Using VASP with PBE, we search for the pressure at which Mg2SeS (P3m1) reaches a band gap of 3.06 eV, within 0.02 eV. Calculations are available only at the following settings: 0, 2, 4 and 6 GPa.

Our starting point is 0 GPa, which gives 2.76 eV. Since the first run already sat at one end of the range of settings and its value was too low, the remaining candidates all lie on one side of it. Of these, 2 GPa comes next, and it gives 2.92 eV. A straight line through the last two runs reaches the target at about 3.8 GPa. The nearest available setting is 4 GPa, which gives 3.07 eV. That is close enough to 3.06 eV, and the search stops after three runs.